Here it is shown how the biaxial strain in the (001) plane can be found at which the mean nearest-neighbour distance of Al2PbS4 (Cccm) equals 2.392 Å to within 0.001 Å. Each run is a calculation with PET-OMat-S in UPET. Runs are restricted to a fixed set of settings, namely -2, -1, 0, +1 and +2 %.

The first run is made at +2 %, and a value of 2.403 Å is obtained. So far the result is too high. It is known that stretching a crystal usually moves its atoms apart. Accordingly, +1 % is tried next, and 2.396 Å is obtained. The next setting is found with a straight line through the last two runs, which meets the target at about +0.4 %. At 0 %, the nearest setting available, a value of 2.390 Å is obtained. For the target of 2.392 Å, the two neighbouring settings 0 % and +1 % bracket the value, but each misses it by more than the tolerance. The closest result is therefore taken: 2.390 Å, obtained with 0 %. A linear estimate places the target at about +0.3 %.